The aim here is to find the biaxial strain in the (010) plane at which TiO2 (Pnma) has a volume per atom of 16.30 Å³ to within 0.03 Å³. We address this with PET-OMAD-S in UPET 0.3.1. Runs are available at -1, 0, +1 and +2 % and at no other settings.

Beginning at 0 %, we find 16.49 Å³.

The value so far is too high. Since stretching a crystal usually gives it more volume, the next run moved to -1 %, which gave 16.29 Å³. This is close enough to 16.30 Å³ to satisfy the tolerance, and the search stops at this point.